The task is to find the biaxial strain in the (001) plane at which the density of Ti3NbSi2Ge2 (Pm) reaches 5.889 g/cm³, within 0.020 g/cm³. This is determined by calculations with PET-MAD-S 1.6 in UPET 0.3.1. Calculations are available only at the following settings: -1.5, 0, +1.5 and +3 %.

At +3 %, the calculated value is 5.570 g/cm³. Given that the present value is too low and that stretching a crystal usually lowers its density, the appropriate next setting is +1.5 %. It gives 5.670 g/cm³.

A straight line through the last two runs reaches the target at about -1.8 %. The nearest available setting is -1.5 %, which gives 5.891 g/cm³. This is within the tolerance, and the search ends.

The table below gives the complete sequence of runs.

\begin{tabular}{lr}
\hline
strain (\%) & density (g/cm³) \\
\hline
3 & 5.570 \\
1.5 & 5.670 \\
-1.5 & 5.891 \\
\hline
\end{tabular}